We sought, among 12 crystals that contain lead, one with a formation energy of -0.64 eV/atom, within 0.04 eV/atom. The formation energy was calculated for one candidate at a time, using rev-vdW-DF2 in Quantum ESPRESSO. For each candidate, the table below lists the volume per atom from earlier calculations.

| candidate | volume per atom (Å³) |
|---|---|
| AlPd3Pb2Br2 (Imm2) | 24.34 |
| SnPbAsP (R3m) | 32.24 |
| PbS (rock salt) | 26.33 |
| WPbTe2S2 (P3m1) | 24.14 |
| Zr3Ge2Pb3C4 (P3m1) | 20.45 |
| SrPbH4 (P4/nmm) | 14.81 |
| ZrGe2PbTe5 (P3m1) | 30.55 |
| PbSnS2 (R3m) | 31.60 |
| SrPbAsI (R3m) | 34.61 |
| Cu2SnPbS5 (P3m1) | 19.47 |
| Pb2SeS (R-3m) | 27.87 |
| GePbTeC (R3m) | 21.66 |

In earlier results for crystals that contain lead, those with a larger volume per atom were mostly found to have a lower formation energy, and the candidates were selected accordingly. We began with AlPd3Pb2Br2, whose formation energy comes out as -0.35 eV/atom. With the value above the target, we turned to Pb2SeS, whose volume per atom is larger at 27.87 Å³, giving -0.62 eV/atom. With this result within the tolerance, the crystal meets the target of -0.64 eV/atom, and no further candidates were examined.